The task is to find the share of P replaced by As at which AlP (wurtzite) has a volume per atom of 22.5 Å³, within 0.1 Å³, using SevenNet-l3i5 calculations in SevenNet. Not every setting is open to calculation. Runs can be carried out at 0, 16.7, 66.7, 83.3 and 100 % only.

The first run, at 100 %, gives 23.5 Å³. With the first run at a limit of the range and its value too high, the remaining candidates all lie on one side. Trying 83.3 % next gives 23.0 Å³. Going by a straight line through the last two runs, the target should be near 67 %. The nearest setting, 66.7 %, produces 22.5 Å³. With that, the target of 22.5 Å³ is met within the tolerance after three runs.